### Finding the biaxial strain in the (001) plane that gives AsPO4 (Pnma) a chosen volume per atom

Which biaxial strain in the (001) plane gives AsPO4 (Pnma) a volume per atom of 12.827 Å³, within 0.010 Å³? Runs with PBE+D3(BJ) in the unnamed plane-wave code settle it. Runs are possible only at the following settings: -2.4, -1.6, -0.8 and 0 %.

First run: 0 %, result 12.879 Å³. −0.8 % comes next, because stretching a crystal usually gives it more volume and the value so far is too high. It gives 12.851 Å³. The last two results, joined by a straight line, hit the target at about −1.49 %. A run at −1.6 %, the nearest setting, gives 12.799 Å³. The search ends without a match. The target of 12.827 Å³ falls between the results for −1.6 % and −0.8 %, which are adjacent settings, and both miss the tolerance. −0.8 % comes closest at 12.851 Å³. Linear interpolation puts the target near −1.17 %.